### Determination of the pressure at which WMoO6 (Cmmm) attains a specified volume per atom

The pressure at which the volume per atom of WMoO6 (Cmmm) reaches 14.96 Å³, within 0.06 Å³, is sought. It is determined by calculations with PET-OMat-S in UPET. No settings other than 0, 5, 10 and 15 GPa are available for runs.

The first run, at 0 GPa, gives 15.41 Å³. The current value being too high, the next setting is taken on the side indicated by the fact that pressure lowers the volume per atom. At 5 GPa, 14.96 Å³ is found. The target of 14.96 Å³ is thus reached within the tolerance, and the search ends here.